Elastic constant C13 as a selection criterion within crystals of three elements

Among 9 crystals of three elements, which has an elastic constant C13 of 34.06 GPa, within 0.90 GPa? To find out, we calculated the elastic constant C13 of one candidate at a time with r2SCAN in GPAW. Below, the candidates are listed together with their volume per atom from earlier calculations.

```
candidate  structure  volume per atom (Å³)
HgCdTe2         P3m1                  35.3
GaInS3           R3c                  20.2
Cd3Se2S        I-4m2                  27.5
Ga5BAs6         P3m1                  21.4
NaAlSe2        I-42d                  26.2
GaTlTe2       I4/mcm                  31.5
Y4As2S3        P-6m2                  25.5
MgZn2S3         P3m1                  20.5
LaTlS2          R-3m                  29.4
```

For crystals of three elements, earlier results indicate that the elastic constant C13 is mostly lower where the volume per atom is larger. The choice of candidates follows this trend. The search begins with Ga5BAs6. Its elastic constant C13 is 38.28 GPa. The value lies above the target. A crystal with a larger volume per atom is therefore next: Y4As2S3, whose volume per atom is 25.5 Å³. It gives 33.52 GPa. This meets the target: Y4As2S3 gives 33.52 GPa. In total, two runs were made.